Search over biaxial strain in the (0001) plane for a prescribed density of TiMoN2 (P-6m2)

Using the chgnet package with CHGNet 0.3.0, we determined which biaxial strain in the (0001) plane brings the density of TiMoN2 (P-6m2) to 7.16 g/cm³, allowing a deviation of 0.01 g/cm³. Runs are available at -1, 0, +1 and +2 % and at no other settings.

We began at +1 %, which yields 7.07 g/cm³. Given that stretching a crystal usually lowers its density, and that the value found so far is too low, the search continues at −1 %. The result there is 7.25 g/cm³. A straight line through the last two runs reaches the target at about 0.0 %. The nearest available setting is 0 %, which gives 7.16 g/cm³. This lies within the tolerance, and the search ends here.

The following table gives every run mentioned above, in the sequence in which the runs were carried out.

| strain (%) | density (g/cm³) |
|---|---|
| 1 | 7.07 |
| −1 | 7.25 |
| 0 | 7.16 |